## Finding the share of Si replaced by Al that gives NiRuSi2 (Pmn2_1) a chosen distance to the site's neighbours

Using MACE-MPA-0 in MACE 0.3.16, we look for the share of Si replaced by Al at which NiRuSi2 (Pmn2_1) has a distance to the site's neighbours of 2.5209 Å, give or take 0.0009 Å. In this workflow the setting can take the values 0, 6.25, 12.5 and 25 % and nothing in between.

At 25 %, the first calculation gives 2.5307 Å. The first run used the setting at one end of the available range, and its result was too high. That leaves only the settings on one side, so the workflow moves on to 12.5 %, which gives 2.5213 Å. That is close enough to 2.5209 Å to fall within the tolerance, and the search stops after two runs.